We vary the biaxial strain in the (0001) plane for Na2BiSbO6 (R3). The goal is a minimum direct gap of 1.55 eV, within 0.01 eV. The calculations use PBE in VASP. Settings in between cannot be run. The allowed settings are -1, -0.5, 0, +0.5 and +1 %.

The first setting tried is 0 %. It yields 1.61 eV. We are above the target. With one run, the trend is unknown. The next run is at +1 % and gives 1.49 eV. A linear estimate from the last two runs points to about +0.50 %. We take the nearest setting, +0.5 %. The result is 1.55 eV. This value is close enough to the target. No further runs are needed.

The table below lists all runs described above, in the order in which they were made.

| strain (%) | minimum direct gap (eV) |
|---|---|
| 0 | 1.61 |
| 1 | 1.49 |
| 0.5 | 1.55 |